Among 10 crystals that contain selenium, which one reaches a minimum direct gap of 2.083 eV within 0.060 eV? PBE0@PBE calculations in GPAW test one candidate at a time. The crystal structures were relaxed with PBEsol beforehand.

The mean atomic mass of each candidate is already known:

| candidate | mean atomic mass (u) |
|---|---|
| Be3HgSeS3 (P3m1) | 50 |
| Pb2SeS (P2/m) | 131 |
| In2Se3 (P6_1) | 93 |
| Cd3Se2S (I-4m2) | 88 |
| Cd6Te5Se (P3m1) | 116 |
| Zn2SeS (P-4m2) | 60 |
| Na4Mg2SeS3 (Fmm2) | 32 |
| Zn6Te5Se (P3m1) | 92 |
| MgZnSe2 (P3m1) | 62 |
| Cd6TeSe5 (R3) | 100 |

Among crystals that contain selenium, a higher mean atomic mass has mostly gone with a smaller minimum direct gap in earlier results, and the search uses this as a guide.

For the first candidate, In2Se3, the minimum direct gap comes out as 2.517 eV.

This is too high, so the next candidate has a higher mean atomic mass: Cd6TeSe5, at 100 u. It gives 2.115 eV.

Its result meets the target of 2.083 eV within the tolerance, and the search among the crystals ends.